The question is at which biaxial strain in the (0001) plane the strain normal to the plane of SiC (R3m) reaches −0.16 %, within 0.03 %. I answered it with r2SCAN calculations in the unnamed code. The set of possible settings is fixed: -1.6, -0.8, +0.8 and +1.6 %.

A first calculation at +1.6 % returns −0.27 %. So far the value is too low. The next setting follows from the fact that a crystal that is stretched in a plane usually gets thinner across it, which points to −0.8 %. Its result is 0.15 %. Drawing a straight line through the last two results gives roughly +0.97 %. The next run is at +0.8 %, the nearest available setting, and gives −0.14 %. That is within the tolerance, so the search stops here.